In this exercise, we search 11 crystals that contain aluminium for one with a minimum direct gap of 3.0 eV, to within 0.1 eV. Each candidate is calculated separately with revPBE in ABINIT 10.8.3. The crystal structures had been relaxed with PBE before these calculations. Before starting, here is the mean atomic mass of every candidate:

```
candidate          mean atomic mass (u)
AlGa2As3 (P3m1)                   65.20
Sc2AlIn2N5 (I4mm)                 41.66
AlGa2N3 (P3m1)                    34.74
GaAl3N4 (Pm)                      25.84
AlPO4 (I-4)                       20.33
Al3B5N8 (C2)                      15.44
AlGa2P3 (P3m1)                    43.23
TaAlO4 (I4_1md)                   45.32
GaAlAs2 (R3m)                     61.64
AlN (P6_3/mmc)                    20.49
AlGa5As5P (P3m1)                  65.10
```

To choose the next candidate, we use a trend seen in earlier results for crystals that contain aluminium: those with a higher mean atomic mass mostly have a smaller minimum direct gap.

1. Starting with AlGa2As3, we get a minimum direct gap of 0.6 eV.
2. We need a higher result, which points to a lower mean atomic mass. Sc2AlIn2N5, with 41.66 u, gives 0.6 eV.
3. The value is too low, so we choose Al3B5N8, which has a lower mean atomic mass of 15.44 u. The calculation gives 3.0 eV.

The result is within the tolerance, and this crystal is the one the search was after.